Using HSE06 in VASP, I search for the biaxial strain in the (0001) plane that gives MgI2 (CdI2 type) a minimum direct gap of 4.77 eV, with a tolerance of 0.02 eV. Before these calculations, I relaxed the crystal structures with PBE+D3(BJ). The workflow only runs at a fixed set of settings, so I can choose among -2, -1, 0, +1 and +2 % and no other values.

Starting at +1 %, I get 4.62 eV. That is too low, and one run does not tell me which way to go, so I make a second run at -1 %. It gives 4.85 eV. The straight line through the last two results crosses the target at about -0.3 %. At the nearest setting, 0 %, I get 4.78 eV. The value is within the tolerance, which completes the search in three runs.